We want the biaxial strain in the (11-20) plane at which Mg2GeSnO6 (R3) has a band gap of 2.15 eV, to within 0.02 eV. To find it we run PBEsol in GPAW at several settings. The atomic positions and cell shapes used here were obtained earlier with PBE. Calculations can be done at -2, -1, 0, +1 and +2 %, and at no other setting.

At -2 % the result is 2.49 eV. With the first run at an end of the range and its value too high, there is just one side left to search. Next in line is 0 %, giving 2.29 eV.

A straight line through the last two runs reaches the target at about +1.4 %. The nearest setting we can use is +1 %, and it gives 2.16 eV. That is within the tolerance, so the search ends here.